Calculations with r2SCAN in GPAW were used to find the pressure at which Ga5InAs3P3 (P3m1) attains a lattice parameter a of 3.92 Å, within 0.01 Å. The settings available for the runs are limited to 0, 1.5, 3 and 4.5 GPa.

Initially, a value of 3.99 Å was obtained at 0 GPa.
Because pressure usually shortens the lattice parameters, a value that is too high indicates on which side the next setting should lie. Accordingly, 3 GPa was tried, with a result of 3.95 Å.
By a linear estimate, the target is reached at about 5.3 GPa. The run at the nearest setting, 4.5 GPa, yielded 3.92 Å.
The target of 3.92 Å was thus met within the tolerance, and no further runs were made.